# Adjusting the biaxial strain in the (001) plane to set the density of Al4AsP3 (Cm)

For Al4AsP3 (Cm), the question is which biaxial strain in the (001) plane brings the density to 2.59 g/cm³, within 0.01 g/cm³. Runs with PBE in VASP settle it. Calculations are available only at the following settings: 0, +1.2, +2.4 and +3.6 %.

A first calculation at +3.6 % yields 2.55 g/cm³.

The value so far is too low. Since stretching a crystal usually lowers its density, the next setting lies on the side that corrects this, and it is +1.2 %. It gives 2.63 g/cm³.

A linear estimate from the last two runs places the target near +2.4 %. We take the nearest available setting, +2.4 %, and obtain 2.59 g/cm³.

The target of 2.59 g/cm³ is thus met within the tolerance, and the search ends.